### Determination of the strain along [001] under uniaxial stress at which Zr2HfTiO8 (I-42m) attains a target density

The question addressed was at which strain along [001] under uniaxial stress the density of Zr2HfTiO8 (I-42m) attains 6.807 g/cm³, within 0.007 g/cm³. It was answered by PET-MAD-S 1.6 calculations performed with UPET. Only the settings -1.6, -0.8, 0, +0.8 and +1.6 % can be used for the runs.

The search was started at +1.6 %. The result was 6.678 g/cm³.

A value that is too low has been obtained up to this point. Since stretching a crystal usually lowers its density, the setting 0 % is selected next, and the result is 6.753 g/cm³.

A linear estimate from the two most recent runs gives about -1.15 %. Since -0.8 % is the nearest available setting, it was used. The result was 6.786 g/cm³.

According to a straight line through the last two runs, the target lies at about -1.31 %. The closest setting available, -1.6 %, gave 6.822 g/cm³.

The search is ended without a suitable setting. For the neighbouring settings -1.6 % and -0.8 %, results on either side of 6.807 g/cm³ were obtained, and neither lies within the tolerance. The nearest result, 6.822 g/cm³, was given by -1.6 %. Linear interpolation between the two places the target at about -1.27 %.